**Finding the biaxial strain in the (0001) plane that gives ZrHfSeC (R3m) the desired volume per atom**

Calculations with SevenNet-0 in SevenNet were used to determine at which biaxial strain in the (0001) plane the volume per atom of ZrHfSeC (R3m) comes to 16.683 Å³, within 0.050 Å³. Runs are available at -2.4, -1.2, 0, +1.2 and +2.4 % and at no other settings, which means the setting in question can only be one of these.

The initial run is made at 0 % and gives 16.386 Å³. It is known that stretching a crystal usually gives it more volume. With the current value too low, this pointed the search toward +2.4 %, and the run there gave 16.918 Å³.

Drawing a straight line through the two most recent points puts the target at roughly +1.3 %, and the run at +1.2 %, the nearest available setting, yields 16.652 Å³. This satisfies the tolerance, and the search is complete.